Which of 12 films with (001) faces has a surface energy of 1.66 J/m², within 0.05 J/m²? We calculate the surface energy one candidate at a time with rigid-ion Morse in LAMMPS 22 Jul 2025. For each candidate, the mean nearest-neighbour distance is known from earlier calculations and appears below.

| candidate | crystal structure | film | mean nearest-neighbour distance (Å) |
|---|---|---|---|
| NiO(001) | rock salt | 6.1 Å | 2.09 |
| MnO(001) | rock salt | 11.1 Å | 2.22 |
| Ba2SnO4(001) | I4/mmm | 19.9 Å | 2.26 |
| SiGeO4(001) | P2_1/c | 4.7 Å | 1.61 |
| Mg3Zn2O5(001) | Immm | 15.1 Å | 2.06 |
| ZrO2(001) | I4_1/amd | 13.3 Å | 2.09 |
| Ge2SnO6(001) | C2/c | 5.3 Å | 1.79 |
| CoO(001) | rock salt | 16.7 Å | 2.12 |
| LiFeO2(001) | I4_1/amd | 4.2 Å | 2.00 |
| LiScO2(001) | P4_12_12 | 8.2 Å | 1.98 |
| Li2O(001) | Pnma | 11.7 Å | 1.96 |
| CaO(001) | rock salt | 14.2 Å | 2.39 |

For films with (001) faces, earlier results suggest a simple guide: a larger mean nearest-neighbour distance usually comes with a lower surface energy.

1. The search begins with Li2O(001), which gives 0.84 J/m².
2. Since the result is below the target, we pick a crystal with a smaller mean nearest-neighbour distance, namely SiGeO4(001) (1.61 Å). It gives 1.69 J/m².

That meets the target of 1.66 J/m², and this crystal is the one we were after.